Question: which of 11 films that contain iron has a surface energy of 1.439 J/m², within 0.040 J/m²? The surface energy is calculated with CHGNet 0.3.0 in the chgnet package, one candidate at a time.

Values of the mean nearest-neighbour distance from earlier calculations are given for each candidate in the table below.

| candidate | crystal structure | film | mean nearest-neighbour distance (Å) |
|---|---|---|---|
| FeRu(110) | CsCl type | 10.5 Å | 2.49 |
| BaFe2As2(101) | I4/mmm | 11.3 Å | 2.50 |
| FePd3(111) | Cu3Au type | 4.4 Å | 2.55 |
| FeSe(10-10) | NiAs type | 9.9 Å | 2.50 |
| FeCu(11-20) | R-3m | 7.4 Å | 2.46 |
| AlFe(110) | CsCl type | 10.3 Å | 2.48 |
| FeNi3(111) | Cu3Au type | 6.0 Å | 2.48 |
| Fe3Co2(0001) | R-3m | 8.2 Å | 2.37 |
| FeSbO4(110) | I4_1md | 9.4 Å | 1.98 |
| FeNi(100) | C2/m | 4.1 Å | 2.49 |
| FeNiB2(010) | Amm2 | 7.3 Å | 1.95 |

Earlier results for films that contain iron show that those with a larger mean nearest-neighbour distance mostly have a lower surface energy. This guides the choice of candidates.

First, FeNi(100) is calculated, giving 1.261 J/m². The result is too low. Fe3Co2(0001), with a smaller mean nearest-neighbour distance of 2.37 Å, follows and gives 1.583 J/m². The straight line through the two latest results reaches the target near a mean nearest-neighbour distance of 2.42 Å. The nearest candidate left is FeCu(11-20), at 2.46 Å, which gives 1.439 J/m². This meets the target within the tolerance, and the search among the crystals ends here.